A crystal with a target lattice parameter a from a set of crystals of space group I4mm

Target: a lattice parameter a of 4.91 Å, within 0.01 Å, among 8 crystals of space group I4mm. Each candidate is calculated in turn with SOGGA in VASP.

Known values of the mean atomic mass for the candidates:

| candidate | mean atomic mass (u) |
|---|---|
| Ba2Ca2BiSbS | 102.52 |
| Zr4Ti4Ag3Hg | 90.05 |
| Zr4Ti4ZnAg3 | 78.78 |
| Zr4Ti4CdAg3 | 82.70 |
| Ba2Ca2BiPS | 89.55 |
| Zr4Ti4CuAg3 | 78.63 |
| Zr4Ti4Ag3Au | 89.75 |
| Ba2Ca2BiAsS | 95.83 |

Among crystals of space group I4mm, a higher mean atomic mass has mostly gone with a larger lattice parameter a in earlier results. The search uses this as a guide.

Ba2Ca2BiAsS comes first and gives 5.13 Å. This is too high, so a crystal with a lower mean atomic mass is next: Zr4Ti4CdAg3, at 82.70 u. It gives 4.89 Å. The value is below the target. A candidate with a higher mean atomic mass, Zr4Ti4Ag3Au at 89.75 u, gives 4.89 Å. This is too low, so a crystal with a higher mean atomic mass is next: Zr4Ti4Ag3Hg, at 90.05 u. It gives 4.90 Å. The result is within tolerance, and the search ends with this crystal after four runs.